We search 13 point defects in crystals that contain germanium for one with a maximum gap near the Fermi level of 1.79 eV, within 0.08 eV. Each candidate is calculated in turn with PBEsol in the unnamed code. From earlier calculations, the candidates have the following distances to the site's neighbours.

```json
[
  {"candidate": "Si3Ge2SnN8", "crystal structure": "C2/m", "defect": "12.5% In", "mean distance to neighbours (Å)": 2.1717},
  {"candidate": "MgGa2GeN4", "crystal structure": "I-4", "defect": "Zn-doped, cell of 40 atoms", "mean distance to neighbours (Å)": 1.9972},
  {"candidate": "GeS2", "crystal structure": "I-42d", "defect": "Si-doped, cell of 48 atoms", "mean distance to neighbours (Å)": 2.1386},
  {"candidate": "GeO2", "crystal structure": "P4_2/mnm", "defect": "Se-doped, cell of 48 atoms", "mean distance to neighbours (Å)": 1.9949},
  {"candidate": "Si9Ge", "crystal structure": "Cm", "defect": "5.56% B", "mean distance to neighbours (Å)": 2.0490},
  {"candidate": "Ag2GeS3", "crystal structure": "Cmc2_1", "defect": "Sn-doped, cell of 36 atoms", "mean distance to neighbours (Å)": 2.4301},
  {"candidate": "SiGe3O8", "crystal structure": "C2", "defect": "Sb-doped, cell of 24 atoms", "mean distance to neighbours (Å)": 1.9886},
  {"candidate": "Al6Ge5", "crystal structure": "R-3c", "defect": "Si-doped, cell of 66 atoms", "mean distance to neighbours (Å)": 2.5673},
  {"candidate": "SiGeSnN4", "crystal structure": "Pm", "defect": "6.25% C", "mean distance to neighbours (Å)": 1.9134},
  {"candidate": "LiGe2N3", "crystal structure": "Cmc2_1", "defect": "Al-doped, cell of 36 atoms", "mean distance to neighbours (Å)": 1.8687},
  {"candidate": "Ti2SiGeO8", "crystal structure": "Immm", "defect": "Er-doped, cell of 36 atoms", "mean distance to neighbours (Å)": 2.1019},
  {"candidate": "ZnCu2GeS4", "crystal structure": "Pmn2_1", "defect": "P-doped, cell of 32 atoms", "mean distance to neighbours (Å)": 2.2473},
  {"candidate": "Si5Ge7", "crystal structure": "C2", "defect": "Sb-doped, cell of 36 atoms", "mean distance to neighbours (Å)": 2.6211}
]
```

The choice is guided by a trend seen in earlier results for point defects in crystals that contain germanium: a larger distance to the site's neighbours mostly means a smaller maximum gap near the Fermi level.

The first candidate is Sn-doped Ag2GeS3, and its maximum gap near the Fermi level comes out as 0.31 eV.

That falls short. A crystal with a smaller distance to the site's neighbours is next, namely Zn-doped MgGa2GeN4 at 1.9972 Å, giving 1.75 eV.

This is the crystal we were after, which ends the search after two runs.